### Adjusting the share of B replaced by Ga to obtain a target volume per atom for AlB3N4 (Amm2)

The question addressed here was at which share of B replaced by Ga the volume per atom of AlB3N4 (Amm2) would equal 8.11 Å³ to within 0.20 Å³. It was answered with PBEsol calculations in VASP. The grid of settings comprised 0, 33.3, 66.7 and 100 % only.

Starting at 100 %, we obtained 11.14 Å³. A value that was too high came from the first run, which used an extreme setting. The remaining settings all lay on one side, so 33.3 % was taken next, with a result of 8.21 Å³. This lay close enough to the target of 8.11 Å³, and the search stopped after two runs.